### Exercise: choosing from films with (110) faces by electron affinity

The target was an electron affinity of 2.30 eV, with a tolerance of 0.09 eV, and the candidates were 8 films with (110) faces. Each run used PBEsol in the unnamed plane-wave code and covered a single candidate. Before the search, we gathered the band gap of each candidate from earlier calculations:

```
candidate,crystal structure,film,band gap (eV)
In2PN(110),Pmc2_1,16.6 Å,0.371
BaSe(110),rock salt,11.6 Å,1.439
MgZnO2(110),P4/mmm,8.5 Å,1.278
GaPO4(110),C222_1,5.0 Å,4.455
YPO4(110),I4_1/amd,12.2 Å,4.938
Mg2Ge(110),antifluorite,9.0 Å,0.220
Mg5Zn2O7(110),–,"10 Å, Zn at the surface",1.230
AgCl(110),rock salt,21.2 Å,0.773
```

The choice was guided by earlier results for films with (110) faces: among them, a larger band gap mostly came with a smaller electron affinity. A first run was made for Mg2Ge(110), giving 3.62 eV. The last value exceeded the target, so BaSe(110), with its larger band gap of 1.439 eV, was calculated next, giving 2.35 eV. This crystal met the target within the tolerance, and the search ended after two runs.